Searching among crystals of space group R-3m that contain oxygen for a given density

We are given 8 crystals of space group R-3m that contain oxygen and wish to find one whose density lies within 0.1 g/cm³ of 8.0 g/cm³. The density is computed for a single candidate at a time, with PW91 in SIESTA.

We start from the following table, which gives the known mean atomic mass of each candidate.

```
candidate    mean atomic mass (u)
AuPO2                        65.0
NaNbO2                       37.0
LiAlO2                       16.5
TlAuO2                      108.3
MgZnO2                       30.4
InCuO2                       52.6
AlCuO2                       30.6
La4Hf3TiO14                  62.0
```

Previous results for crystals of space group R-3m that contain oxygen suggest that a higher mean atomic mass generally accompanies a higher density. The choice of candidate is guided by this.

1. For the first candidate, TlAuO2, we obtain a density of 12.0 g/cm³.
2. Since the value is too high, we choose AuPO2, with a lower mean atomic mass of 65.0 u, and obtain 7.9 g/cm³.

This is the crystal we were looking for, so the search ends here.